Task: find which of 11 crystals that contain aluminium had a formation energy of −1.657 eV/atom, within 0.060 eV/atom. The formation energy was calculated with PET-OMAD-S in UPET 0.3.1, one candidate at a time. The volume per atom of each candidate was already known from earlier calculations:

```
candidate             volume per atom (Å³)
BaAl2Si2 (Pnma)                     22.818
AlIn7As8 (Pmm2)                     27.540
AlGa7As6N2 (R3)                     17.937
AlGaIn2S6 (P1)                      23.772
AlInAsP (Cm)                        23.957
ScAl3N4 (Cm)                        11.337
ScAl2Ga4AsN8 (I-4m2)                11.916
YSc3Al2N6 (P3m1)                    10.691
TaAl (C2/m)                         16.517
Y2ScAlN4 (R-3m)                     11.965
Al2Ga2SbAs3 (Fmm2)                  24.231
```

For crystals that contain aluminium, earlier results showed volume per atom and formation energy rising together: where the volume per atom was larger, the formation energy was mostly higher as well. The candidates were chosen accordingly.

The first crystal calculated was AlInAsP, with a result of −0.346 eV/atom. Result too high. Moved to a smaller volume per atom with ScAl3N4 (11.337 Å³): −1.505 eV/atom. Since the value was too high, the next candidate needed a smaller volume per atom. YSc3Al2N6, at 10.691 Å³, was run and gave −1.709 eV/atom. Its result lay within the tolerance, so this was the crystal looked for. The search ended after three runs.